This search addresses the biaxial strain in the (10-10) plane at which Ba3Nb2SnO9 (P-3m1) attains a volume per atom of 14.056 Å³ (tolerance 0.030 Å³), using VASP 6.6.1 at the r2SCAN level. Runs could be performed at -2, -1, 0, +1 and +2 % only.

An initial run at 0 % yields 13.958 Å³. +1 % was tried next, because the value so far was too low and stretching a crystal usually gives it more volume. It gave 14.130 Å³. No setting meets the tolerance. The neighbouring settings 0 % and +1 % give results either side of the target of 14.056 Å³, but neither lies close enough. The nearer is +1 %, with 14.130 Å³, and a straight line between the two results reaches 14.056 Å³ at about +0.6 %.